For CaAl9Pt2 (P6/mmm), I searched for the biaxial strain in the (0001) plane that gives an in-plane stress of 1.1 GPa within 0.3 GPa, using MACE-MPA-0 in MACE 0.3.16. The setting can only take the values -2, -1, +1 and +2 %.

The initial calculation at +2 % gives 2.0 GPa. Current result: too high. More stretching needs more tensile stress, so the correction points one way, and +1 % is the next run. It gives 1.2 GPa. This meets the target within the tolerance. Total: two runs.